# Target Young's modulus for GaSb (zinc blende): search over share of Sb replaced by As

For GaSb (zinc blende), the share of Sb replaced by As giving a Young's modulus of 87 GPa within 2 GPa is located by calculations with LDA in VASP 6.6.1. Calculations are available only at the following settings: 0, 25, 50, 75 and 100 %.

Run 1 is made at 0 % and gives 81 GPa. The first run used the extreme setting at one end of the available range, and its value was already too low. Only settings on one side of it could therefore raise the value, and the next run used 25 %, which gave 87 GPa. This lies within the tolerance of the target value, and the search ends here.